The aim is to find the pressure at which GaIn4Sb4As (R-3m) has a lattice parameter c of 52.154 Å, to within 0.030 Å. Runs are made with r2SCAN in VASP 6.6.1. The available settings are 0, 0.5, 1 and 2 GPa. Runs at other values are not possible.

At 2 GPa the result is 51.747 Å.

The value so far is too low. Since pressure usually shortens the lattice parameters, the next setting should lie on the side that corrects this, so the next run uses 0.5 GPa. It gives 52.138 Å. With this, the target 52.154 Å is met within the tolerance. The search is complete.